A band gap of 1.93 eV, within 0.20 eV, is the target. The 10 candidates are crystals of space group P4_2/mnm, and each is calculated individually with HSE06 in VASP. The geometries used here come from an earlier relaxation with r2SCAN.

Each candidate's mean atomic mass is already available. The values are given below.

| candidate | mean atomic mass (u) |
|---|---|
| PbO2 | 79.73 |
| HfO2 | 70.16 |
| CoF2 | 32.31 |
| Tl3Fe | 167.25 |
| AlP | 28.98 |
| Ga3Os | 99.85 |
| InP | 72.90 |
| GaP | 50.35 |
| SiC | 20.05 |
| HgS | 116.33 |

Earlier results for crystals of space group P4_2/mnm show that those with a higher mean atomic mass mostly have a smaller band gap. This guides the choice of candidates. The first candidate is InP. Its band gap comes out as 1.52 eV. Being below the target, this calls for a candidate with a lower mean atomic mass. GaP, at 50.35 u, gives 1.88 eV. The target was 1.93 eV, and this result lies within the tolerance. This crystal is therefore the one that was sought.